### Searching crystals that contain germanium for a given band gap

The task is to find, among 15 crystals that contain germanium, one with a band gap of 2.920 eV, within 0.100 eV. Candidates are calculated one by one with PBEsol in Quantum ESPRESSO. The mean atomic mass is known for all of them. It is listed below.

```
candidate,structure,mean atomic mass (u)
NiPdPt2Si2Ge2,Pm,94.59
Si2GeP4,P2_1/m,36.10
SrGeTeO6,P312,42.65
Ge3Sn4C,P-43m,88.09
TiGeSeO2,Pmm2,46.29
Si5Ge4Sn,R3m,54.97
TiGe3N4O2,P1,35.38
Ge4SnTe2S3,R3m,76.06
LaFeGe3,I4mm,82.53
CdGeO3,R-3c,46.61
Si3Ge3N8,P3,29.59
Si4Ge7Sn3,R3m,69.78
LiGe2N3,Cmc2_1,32.37
CdGeAsP,R3m,72.73
Si3Ge,C2/m,39.22
```

Earlier data on crystals that contain germanium help here. Those with a higher mean atomic mass tend to have a smaller band gap. So the mean atomic mass points to the next candidate.

First candidate: NiPdPt2Si2Ge2, giving 0.000 eV. Since the result is too low, the next candidate has a lower mean atomic mass. This is CdGeO3, with 46.61 u. Its result: 1.109 eV. Too low. Next comes a crystal with a lower mean atomic mass, Si3Ge3N8 (29.59 u). Result: 3.197 eV. A straight line through the last two results puts the target at a mean atomic mass of about 31.85 u. Of the candidates left, LiGe2N3 comes nearest, at 32.37 u. It gives 2.909 eV. This crystal matches the target 2.920 eV. The search stops after four runs.